### A target net spin moment per atom among films with (110) faces that contain platinum

Among 8 films with (110) faces that contain platinum, the aim is to find one whose net spin moment per atom equals 1.70 μB to within 0.04 μB. Candidates are calculated one after another with WC in FLEUR. Structural relaxation preceded these calculations and was performed with PBEsol. Earlier calculations give the density of states near the Fermi level of each candidate, listed in the following table.

```json
[
  {"candidate": "FeCo2Pt(110)", "crystal structure": "–", "film": "8 Å, Pt at the surface", "DOS within 0.2 eV of the Fermi level (states/eV per atom)": 1.084},
  {"candidate": "Co3Pt2Si(110)", "crystal structure": "–", "film": "11 Å, Si at the surface", "DOS within 0.2 eV of the Fermi level (states/eV per atom)": 1.215},
  {"candidate": "FePt(110)", "crystal structure": "–", "film": "8 Å, Fe at the surface", "DOS within 0.2 eV of the Fermi level (states/eV per atom)": 1.112},
  {"candidate": "Fe2NiPt(110)", "crystal structure": "Pmmm", "film": "6.4 Å", "DOS within 0.2 eV of the Fermi level (states/eV per atom)": 0.851},
  {"candidate": "CoPt(110)", "crystal structure": "–", "film": "11 Å, Pt at the surface", "DOS within 0.2 eV of the Fermi level (states/eV per atom)": 1.262},
  {"candidate": "FeCoPt2(110)", "crystal structure": "–", "film": "8 Å, Co at the surface", "DOS within 0.2 eV of the Fermi level (states/eV per atom)": 1.079},
  {"candidate": "Ni5Pd3Pt2(110)", "crystal structure": "–", "film": "9 Å, Pt at the surface", "DOS within 0.2 eV of the Fermi level (states/eV per atom)": 1.626},
  {"candidate": "Co3PdPt2(110)", "crystal structure": "–", "film": "11 Å, Pd at the surface", "DOS within 0.2 eV of the Fermi level (states/eV per atom)": 1.278}
]
```

For films with (110) faces that contain platinum, earlier results indicate that the density of states near the Fermi level and the net spin moment per atom mostly move in opposite directions: a higher density of states near the Fermi level tends to accompany a smaller value of net spin moment per atom. The choice of candidates follows this. The search starts with CoPt(110), whose net spin moment per atom comes out as 1.15 μB. To raise the value, the next candidate is FeCoPt2(110), with a lower density of states near the Fermi level of 1.079 states/eV per atom. Its result is 1.42 μB. A straight line through the previous two results reaches the target at a density of states near the Fermi level of about 0.889 states/eV per atom. Calculating Fe2NiPt(110), the closest remaining candidate at 0.851 states/eV per atom, gives 1.69 μB. At 1.69 μB, the result for Fe2NiPt(110) satisfies the target, and the search ends here.